# Finding a crystal of the right work function among films that contain silicon

Which of the 8 films that contain silicon has a work function of 4.89 eV, within 0.02 eV? We calculate the work function of one candidate after another with PBEsol in GPAW. The following table gives the mean nearest-neighbour distance of every candidate, as found in earlier calculations.

| candidate | crystal structure | film | mean nearest-neighbour distance (Å) |
|---|---|---|---|
| PtIrSi2(100) | Pmn2_1 | 5.3 Å | 2.355 |
| RuSi(110) | CsCl type | 4.1 Å | 2.464 |
| TaSiGe(0001) | – | 9 Å, Si at the surface | 2.580 |
| W2MoSi6(100) | C2/m | 15.7 Å | 2.565 |
| CoPtSiGe(110) | P4mm | 4.6 Å | 2.330 |
| Co2NiSi6(11-20) | P-3m1 | 5.6 Å | 2.288 |
| PdSi(100) | Pnma | 11.1 Å | 2.411 |
| ZrSiGe(110) | F222 | 6.6 Å | 2.588 |

Earlier results for films that contain silicon show that those with a larger mean nearest-neighbour distance mostly have a smaller work function, and we use this to guide the choice of the next candidate. The first candidate is TaSiGe(0001), whose work function comes out at 4.42 eV. The result is too low, so we pick PdSi(100), which has a smaller mean nearest-neighbour distance of 2.411 Å. Its calculation gives 4.88 eV. This is the crystal we were looking for, so the search ends here after two runs.